Among 9 crystals of space group Pmm2, a density of 5.00 g/cm³, within 0.20 g/cm³, is sought. Each candidate is calculated in turn with PBE in VASP.

The following table gives the known mean atomic mass of each candidate.

```
candidate   mean atomic mass (u)
TiVSi2                      38.7
ZrTiSi2                     48.8
Al2Ga2AsP3                  45.2
LiZrNbAg                    74.7
LuSc6AlN8                   36.5
InNi6Bi                     84.5
VPtIrRe                    156.1
Ta2V3Mo3                   100.3
VMo3P4                      57.8
```

The choice is guided by earlier results for crystals of space group Pmm2: a higher mean atomic mass usually comes with a higher density. For VMo3P4, the first candidate, the density is 6.74 g/cm³. Too high. Next is a crystal with a lower mean atomic mass: Al2Ga2AsP3, at 45.2 u. It gives 3.48 g/cm³. Drawing a straight line through the two most recent results points to a mean atomic mass of roughly 51.1 u. Among the candidates left, ZrTiSi2 lies closest, at 48.8 u, and its calculation returned 4.95 g/cm³. This meets the target within the tolerance, so the search ends here with this crystal.